For GaBO3 (R-3c), the question is which biaxial strain in the (0001) plane gives an in-plane stress of 5.239 GPa, to within 1.000 GPa. It is answered with PBEsol calculations in VASP 6.6.1. Only the following settings can be calculated: -2.4, -1.2, +1.2 and +2.4 %.

First run: -6.227 GPa at -1.2 %.

The value so far is too low. Since more stretching needs more tensile stress, the next setting is +1.2 %, which gives 5.792 GPa.

That is close enough to 5.239 GPa, and the search finishes here.